Here the question is which of 12 crystals that contain molybdenum has a formation energy of -1.07 eV/atom, within 0.03 eV/atom. To answer it, I calculate the formation energy with PBE+D3(BJ) in VASP 6.6.1, one crystal at a time.

From earlier calculations I already know the mean nearest-neighbour distance of each candidate:

```
candidate	structure	mean nearest-neighbour distance (Å)
NbMo2Se3S3	P3m1	2.4639
WMoTeSe3	Pmc2_1	2.5608
W3MoTe8	Pm	2.7428
Nb3MoS8	P-6m2	2.4485
VMoTeSe3	P3m1	2.5371
W2Mo2Se5S3	P3m1	2.4689
Ta2NbMoSe8	P3m1	2.5787
WMoTe2SeS	Pmn2_1	2.5482
NbWMo2Te8	Pm	2.7445
TaNbMo2O11	R3m	1.8120
WMo3TeS7	Pm	2.4321
Mo3SnSe2S6	P3m1	2.4697
```

Earlier results on crystals that contain molybdenum link a larger mean nearest-neighbour distance to a higher formation energy in most cases, and I rely on that when picking candidates.

First I calculate Mo3SnSe2S6, which gives -0.66 eV/atom.

Since the value is too high, I choose a crystal with a smaller mean nearest-neighbour distance, namely WMo3TeS7 at 2.4321 Å. Its result is -0.75 eV/atom.

The result lies above the target. Next I take TaNbMo2O11, with a smaller mean nearest-neighbour distance of 1.8120 Å, and obtain -2.35 eV/atom.

My three runs did not turn up the crystal I was after. Judging by the results and by the rule that steered the search, its mean nearest-neighbour distance ought to lie between 1.8120 Å and 2.4321 Å. I have no untried candidate there, so I stop. The best I found was WMo3TeS7, at -0.75 eV/atom.